Goal: a density of 8.894 g/cm³, within 0.300 g/cm³, among 14 crystals that contain nitrogen. Method r2SCAN, program VASP 6.6.1, one crystal per run. Mean atomic mass of each candidate, already known:

| candidate | structure | mean atomic mass (u) |
|---|---|---|
| Al2InSi3C3N3 | P31m | 27.6 |
| TaAuN2 | R-3m | 101.5 |
| HfTiVN3 | P3m1 | 53.2 |
| V5CN4 | R-3m | 32.3 |
| TaNbN2 | P2/m | 75.5 |
| ZnSnN2 | P3m1 | 53.0 |
| Zr2TaNbN4 | Pmm2 | 64.0 |
| Ti2NbCN2 | Imm2 | 38.1 |
| Al2PN | Pmn2_1 | 24.7 |
| Ti2CN | Cmmm | 30.4 |
| GaInN2 | Pmc2_1 | 53.1 |
| HfTiN2 | Cm | 63.6 |
| Y6ScGaN8 | R-3m | 47.5 |
| Sc3GaN4 | P-6m2 | 32.6 |

Among crystals that contain nitrogen, those with a higher mean atomic mass have mostly had a higher density in earlier results, so the search uses mean atomic mass as a guide.

1. The first candidate, TaNbN2, gives 11.623 g/cm³.
2. Above target. The next candidate, GaInN2, has a lower mean atomic mass of 53.1 u and returns 6.585 g/cm³.
3. A line through the last two points gives mean atomic mass near 63.4 u. HfTiN2, at 63.6 u, is nearest. Result 9.932 g/cm³.
4. Above target, so lower mean atomic mass next: HfTiVN3, mean atomic mass 53.2 u, gives 8.874 g/cm³.

HfTiVN3: 8.874 g/cm³. Meets 8.894 g/cm³. Done after four runs.